The aim is to find the biaxial strain in the (0001) plane that brings the band gap of La2ScAlO6 (R-3) to 4.432 eV with a tolerance of 0.020 eV. Calculations are carried out at the BLYP level in SIESTA. The crystal structures had previously been relaxed with PBEsol. The search is restricted to the discrete settings -1.6, -0.8, 0, +0.8 and +1.6 %.

An initial run at +0.8 % yields 4.265 eV.

The value is too low. Since one run alone does not show which way to proceed, a further run is made at 0 %, which yields 4.371 eV.

A straight line through the last two runs reaches the target at approximately -0.46 %. The nearest available setting, -0.8 %, gives 4.471 eV.

Although the results for the adjacent settings -0.8 % and 0 % enclose the target of 4.432 eV, neither is sufficiently close. The search therefore ends without a match, the best result being 4.471 eV for -0.8 %. Interpolating linearly gives an estimate of roughly -0.49 %.